The task is to find the pressure that brings the volume per atom of HfTiO4 (R-3m) to 9.51 Å³, within 0.03 Å³. Each run is a calculation with PBEsol in VASP 6.6.1. Calculations are available only at the following settings: 0, 5, 10, 15 and 20 GPa.

The search starts at 20 GPa, which gives 9.23 Å³. So far the result is too low. It is known that pressure lowers the volume per atom. The search therefore moves to 15 GPa. The value there is 9.36 Å³.

A straight line through the two latest results suggests about 9.2 GPa. Since 10 GPa is the nearest setting, we run there. It gives 9.51 Å³. The target of 9.51 Å³ is thus met. The search required three runs.

The runs described so far are gathered in the table below, in their original order.

\begin{tabular}{lr}
\hline
pressure (GPa) & volume per atom (Å³) \\
\hline
20 & 9.23 \\
15 & 9.36 \\
10 & 9.51 \\
\hline
\end{tabular}